Among 14 indium vacancies, which one has a defect formation energy of 5.806 eV, to within 0.200 eV? Candidates are calculated one after the other with PET-OMat-S in UPET.

The following table gives the outward shift of the neighbours of each candidate, taken from previous calculations.

```
candidate   crystal structure                                                     defect  mean outward shift of neighbours (Å)
InAlSb2                Pmn2_1                               In vacancy, cell of 31 atoms                                -0.403
Sc3In              Cu3Au type                               In vacancy, cell of 31 atoms                                 0.017
InP3                     R-3m                               In vacancy, cell of 31 atoms                                 0.048
KIn9Co2                P6/mmm                 In vacancy (2-fold site), cell of 23 atoms                                 0.055
AlGa3In4N8                 Cm                 In vacancy (site 1 of 4), cell of 31 atoms                                 0.132
In3SbAsP                   Cm  In vacancy (next to 2 As, 1 P and 1 Sb), cell of 35 atoms                                -0.350
ScInO3                    R32                               In vacancy, cell of 39 atoms                                 0.235
ScTaInC                 P-6m2       In vacancy (next to 6 In and 6 Ta), cell of 31 atoms                                -0.014
YSc2InN4                 R-3m                               In vacancy, cell of 31 atoms                                 0.102
In4Sb3As                P-43m                               In vacancy, cell of 31 atoms                                -0.416
In7Sb2As5                Immm                 In vacancy (site 2 of 4), cell of 27 atoms                                 0.091
AlIn5N6                  P3m1                 In vacancy (site 2 of 5), cell of 35 atoms                                 0.182
Ga2In2SbP3               Cmm2                               In vacancy, cell of 31 atoms                                -0.381
Sc2AlIn2N5               C2/m                               In vacancy, cell of 29 atoms                                 0.108
```

For indium vacancies, previous results indicate that the defect formation energy is mostly higher where the outward shift of the neighbours is larger. The next candidate is chosen on this basis. Starting with the In vacancy in In7Sb2As5, the result obtained is 1.362 eV. Being below the target, this result points to a crystal with a larger outward shift of the neighbours. The In vacancy in AlIn5N6, whose outward shift of the neighbours is 0.182 Å, gives 5.914 eV. This is the crystal that was sought, and the search concludes here.